At which biaxial strain in the (001) plane does the mean nearest-neighbour distance of MoAs (Pnma) reach 2.5439 Å, within 0.0010 Å? Calculations with r2SCAN in the unnamed plane-wave code answer this. The available settings are -2, -1, 0, +1 and +2 %. Runs at other settings are not possible.

At −2 %, the first calculation gives 2.5236 Å. The value is too low, and stretching a crystal usually moves its atoms apart. The next setting is therefore −1 %, with a result of 2.5313 Å. From a straight line through the last two results, the target lies near +0.6 %. At +1 %, the closest available setting, the result is 2.5436 Å. The result lies within the tolerance of the target, and the search stops after three runs.